Calculations with r2SCAN, run in the unnamed code, were set up to find the biaxial strain in the (0001) plane at which the c-axis Drude plasma energy of Ti (hcp) reached 4.06 eV, give or take 0.01 eV. Only a fixed set of settings was available for the simulations: -1.5, 0, +1.5 and +3 %.

A first calculation at 0 % yielded 4.03 eV.

The value was below the target, but one run gave no direction, so the next was made at +1.5 %, giving 3.94 eV.

Moving away from the target prompted a turn to -1.5 %, giving 4.06 eV.

That was close enough to 4.06 eV, and the search ended after three runs.